### SiSn (wurtzite): adjusting share of Sn replaced by Ge to reach a set density

Task: find the share of Sn replaced by Ge at which the density of SiSn (wurtzite) reaches 3.94 g/cm³, within 0.03 g/cm³. Calculations with SevenNet-l3i5 in SevenNet 0.13.0 answer this. At 0, 16.7, 50, 83.3 and 100 % a run is possible, and at no other setting.

At 16.7 %, the first result is 4.24 g/cm³. That is too high. One run cannot show which way to go, so a second one follows at 83.3 %. It gives 3.94 g/cm³. Close enough to 3.94 g/cm³. The search stops after two runs.